# Finding the strain along [0001] under uniaxial stress that gives Pb8TeSeS6 (R-3m) a target band gap

The task is to find the strain along [0001] under uniaxial stress at which Pb8TeSeS6 (R-3m) has a band gap of 0.504 eV, within 0.006 eV. Calculations with SCAN in VASP provide the answer. Only the settings -1.5, -1, -0.5 and 0 % are available for runs.

The first run, at -0.5 %, gives 0.605 eV.

Too high, and with only one point you cannot tell the direction. The next run, at -1.5 %, gives 0.504 eV. With this result the search is complete.